The thickness of a film with (10-10) faces at which InSb (wurtzite) attains a given band gap

Calculations with PBEsol in GPAW serve to find the thickness of a film with (10-10) faces at which the band gap of InSb (wurtzite) equals 1.15 eV within 0.04 eV. Calculations are available only at 4, 8, 12 and 15.9 Å.

At 15.9 Å, the first run yields 0.39 eV. The value from the first run, made at an extreme setting, lies below the target. With the search thus confined to one side, 12 Å follows and gives 0.57 eV.

Continuing in the same direction, the run at 8 Å gives 0.67 eV. The last step went the right way but not far enough, so the next run is at 4 Å. It gives 1.13 eV. The result meets the target of 1.15 eV within the tolerance, so the search stops here.